# Finding the thickness of a film with (10-10) faces that gives GaSb (wurtzite) a target band gap

The aim of this search is to find the thickness of a film with (10-10) faces at which the band gap of GaSb (wurtzite) reaches 1.19 eV, within 0.04 eV. Each run is a PBEsol calculation in GPAW 26.7.0. No run can be made at settings other than 3.7, 7.5, 11.2 and 14.9 Å.

At 14.9 Å, the first calculation gives 0.40 eV. With the first run at the edge of the available settings already too low, the search can only continue in one direction. It proceeds to 7.5 Å, where the result is 0.50 eV. The last step went the right way but not far enough, so the next run is at 3.7 Å, further on. It gives 1.21 eV. This value matches 1.19 eV within the tolerance, which ends the search.